Among 14 crystals that contain germanium, one with a minimum direct gap of 3.80 eV, within 0.20 eV, was to be found. Candidates were calculated one at a time with PBE in Quantum ESPRESSO. Structural relaxation had been carried out beforehand with PBEsol. Below, each candidate is given with its mean atomic mass, which was known in advance.

\begin{tabular}{lr}
\hline
candidate & mean atomic mass (u) \\
\hline
HfGeO4 (P-42\_1m) & 52.52 \\
Ti3GeO8 (P3) & 28.69 \\
SiGe (P6\_3/mmc) & 50.36 \\
ZrGeO4 (P-42\_1m) & 37.98 \\
Si3Ge4Sn (P-43m) & 61.69 \\
SiGe3 (R-3m) & 61.49 \\
ZrHfGeSnO8 (Pm) & 49.09 \\
Si3GeO8 (P321) & 23.74 \\
Si3GeO8 (P-4) & 23.74 \\
Si3Ge5 (R3m) & 55.93 \\
SiGeO4 (I4\_1md) & 27.45 \\
GeO2 (P3\_121) & 34.88 \\
Si2Ge3SnN8 (C2) & 36.06 \\
Hf2SiGeO8 (I-4) & 48.81 \\
\hline
\end{tabular}

Among crystals that contain germanium, earlier results indicate that the minimum direct gap is mostly smaller where the mean atomic mass is higher. This served as a guide in the search. A value of 2.14 eV was obtained for ZrHfGeSnO8, the first candidate. Too low, so the search moved to a lower mean atomic mass, choosing Si2Ge3SnN8 at 36.06 u. It gave 2.11 eV. The result for Si2Ge3SnN8 moved away from the target, against the rule of thumb, so the mean atomic mass is not all that counts. The search was continued. To bring the result up, Si3GeO8 (P-4) was taken next, as its mean atomic mass of 23.74 u is lower. It gave 5.23 eV. A linear estimate from the last two results places the target at a mean atomic mass of about 29.39 u. The nearest remaining candidate is Ti3GeO8, at 28.69 u, which gave 3.67 eV. This lies within the tolerance, and the search was stopped after four runs, with this crystal as the result.